Searching crystals that contain gallium for a target band gap

Which of 13 crystals that contain gallium reaches a band gap of 2.9 eV, within 0.2 eV? We answer by computing candidates in turn with G0W0@PBE in VASP. We used structures relaxed previously with LDA.

For guidance, the known mean atomic mass of each candidate appears below.

| candidate | mean atomic mass (u) |
|---|---|
| Sc2Al3GaN6 (P3m1) | 27.05 |
| GaP (zinc blende) | 50.35 |
| Sc2AlGaO6 (P-6m2) | 28.26 |
| Ga2AsP (Pmn2_1) | 61.34 |
| Ga3PO7 (R3m) | 32.01 |
| AlGa3O6 (R3) | 33.21 |
| GaInO3 (P6_3/mmc) | 46.51 |
| AlGaInN3 (P2_1) | 42.26 |
| Ga4AsP3 (Pmm2) | 55.84 |
| NaGaF4 (R-3m) | 28.12 |
| Ga3AlN4 (P-43m) | 36.52 |
| GaP (R-3m) | 50.35 |
| GaIn2BiO6 (R3) | 60.43 |

Earlier results for crystals that contain gallium show that a higher mean atomic mass mostly goes with a smaller band gap. This trend guides the choice of candidates. Our first candidate, NaGaF4, yields 8.2 eV. The result is too high. We therefore pick a crystal with a higher mean atomic mass: GaIn2BiO6, at 60.43 u. It gives 2.7 eV. The search is complete after two runs, as this crystal meets the target within the tolerance.